This section determines the share of C replaced by P that brings the lattice parameter c of WMoC2 (Pmm2) to 5.1448 Å within 0.0090 Å. The calculations use PET-OMat-S in UPET. Our calculations admit no settings other than 0, 6.25, 12.5 and 25 %.

The search opens with a run at 6.25 %. It yields 5.1036 Å.

We are below the target but cannot yet tell which way to move, so we calculate at 0 % as well. This gives 5.0610 Å.

A straight line through the two latest runs meets the target near 12.3 %. The closest setting on offer is 12.5 %. It returns 5.1431 Å.

The result is close enough to the target of 5.1448 Å, so no further run is needed.